We search among 8 crystals of space group C2/m for one with an effective electron mass of 0.72 mₑ within 0.02 mₑ, computing one candidate after the other with HSE06 in the unnamed code. For each candidate, the table gives the band gap known from earlier calculations.

| candidate | band gap (eV) |
|---|---|
| La2ScGaO6 | 5.6 |
| Y2ScAlO6 | 5.9 |
| ScAlGa2O6 | 3.6 |
| Lu2ScAlO6 | 5.6 |
| ScAlIn2O6 | 3.2 |
| La2ScInO6 | 5.7 |
| La2ScAlO6 | 5.5 |
| Si | 0.8 |

Earlier results on crystals of space group C2/m guide the search. In that group, crystals whose band gap is larger mostly have a larger effective electron mass. First we compute ScAlIn2O6 and find an effective electron mass of 0.33 mₑ. We need a larger band gap and take Y2ScAlO6, with 5.9 eV. It returns 0.87 mₑ. Fitting a straight line to the last two results places the target at a band gap of about 5.2 eV. La2ScAlO6, at 5.5 eV, is the closest of those left, and its result is 0.71 mₑ. That matches the target 0.72 mₑ within the tolerance, and the search stops at this crystal after three runs.